# Tuning the in-plane stress of ZrN (NiAs type) through the biaxial strain in the (0001) plane

The aim of this part of the work was to locate the biaxial strain in the (0001) plane for which the in-plane stress of ZrN (NiAs type) equals 4.3 GPa within a tolerance of 0.8 GPa. The calculations were carried out with PET-OMAD-S in UPET. Since runs are possible only at -1.6, -0.8, +0.8 and +1.6 %, the answer is restricted to these values.

An initial calculation at +1.6 % yields 7.8 GPa.

It is known that more stretching needs more tensile stress. As the current result was too high, this pointed to +0.8 % as the next setting, and the run there gave 3.9 GPa.

This is close enough to the target of 4.3 GPa to fall within the tolerance, which ended the search.

If one interpolates between the runs, the target of exactly 4.3 GPa is reached near +0.882 %.